A target band gap among crystals of three elements

The task is to find, among 12 crystals of three elements, a crystal with a band gap of 2.8 eV, to within 0.2 eV. Each candidate is calculated separately with HSEsol in the unnamed code. The geometries used here come from earlier relaxations with PBEsol.

The following table gives the known mean atomic mass for each candidate.

| candidate | structure | mean atomic mass (u) |
|---|---|---|
| Mg3ZnO4 | P4/mmm | 25.29 |
| KLiO | I4/mmm | 20.68 |
| NbBiO4 | Cmmm | 60.98 |
| ZnPbTe2 | R-3m | 131.94 |
| TiMn3O6 | R3 | 30.87 |
| RuPbO3 | cubic perovskite | 71.25 |
| Ga3As2P | Imm2 | 65.00 |
| Ga2PN | P3m1 | 46.11 |
| MgZnO2 | P-4m2 | 30.42 |
| Al3In2Sb5 | R3m | 91.94 |
| CdTiO3 | R-3 | 41.65 |
| SnPbO3 | cubic perovskite | 74.78 |

The search is guided by earlier results for crystals of three elements: where the mean atomic mass is higher, the band gap is mostly smaller.

We start with NbBiO4 and obtain a band gap of 2.3 eV. This is too low, so the next candidate has a lower mean atomic mass: Ga2PN, with 46.11 u. It gives 0.0 eV. Ga2PN does not follow the rule of thumb: its result lies further from the target. Other factors besides the mean atomic mass matter, so we continue. We need a higher value and therefore a lower mean atomic mass. The next candidate, KLiO (20.68 u), yields 2.8 eV. This is the crystal the search was looking for.